Search for TaW4CN4 (P-6m2): at what biaxial strain in the (0001) plane is the volume per atom equal to 10.811 Å³, within 0.020 Å³? Each run is a PBE calculation in VASP. Runs are available only at 0, +1, +2 and +3 %.

First run: 0 %, giving 10.515 Å³. The value so far is too low. Since stretching a crystal usually gives it more volume, the next setting is +2 %. It gives 10.806 Å³. That is close enough to 10.811 Å³. Search done after two runs.